Question: at which biaxial strain in the (0001) plane does the band gap of AlAuO2 (P6_3/mmc) reach 1.41 eV, within 0.01 eV? We answer this with GLLB-SC calculations in GPAW. Structure relaxation was done separately, with PBEsol. Runs can be done at -1, -0.5, 0, +0.5 and +1 % and nowhere else. Any answer has to come from one of these settings.

Starting point: 0 %. This gives 1.31 eV. This is too low. One run does not show which way to go, so we try -1 % next. It gives 1.20 eV.

A linear estimate from the last two points puts the target near +0.91 %. We run +1 %, the closest setting. It gives 1.41 eV. This value is close enough to the target of 1.41 eV. The search took three runs.